Setting the volume per atom of BaZrO3 (I4/mcm) by share of Ba replaced by Ca

At which share of Ba replaced by Ca does the volume per atom of BaZrO3 (I4/mcm) reach 13.22 Å³, within 0.08 Å³? Calculations with r2SCAN in VASP are used to find out. For this, the options are 0, 25, 50, 75 and 100 %, with nothing outside that list.

The first run, at 50 %, gives 13.99 Å³. This is too high, and the right direction is not yet known. At 25 %, the second run gives 14.48 Å³. The last two runs, joined by a straight line, suggest about 89 %. At 100 %, the nearest setting on offer, the result is 13.22 Å³. That falls within tolerance, which finishes the search in three runs.